Target: a mean nearest-neighbour distance of 2.873 Å for Ag4Bi (Ccce), within 0.001 Å. Variable: pressure. Method: PW91 in SIESTA 5.4.2. Runs can be made only at 0, 0.5, 1 and 1.5 GPa. Settings in between cannot be run.

Start at 0 GPa. Result: 2.879 Å. Because pressure usually brings the atoms closer together and the current value is too high, the next setting to try is 1 GPa. This yields 2.867 Å.

The last two runs define a straight line. It hits the target near 0.50 GPa. The run at 0.5 GPa, the nearest setting, gives 2.873 Å. The tolerance is met. The search stops here.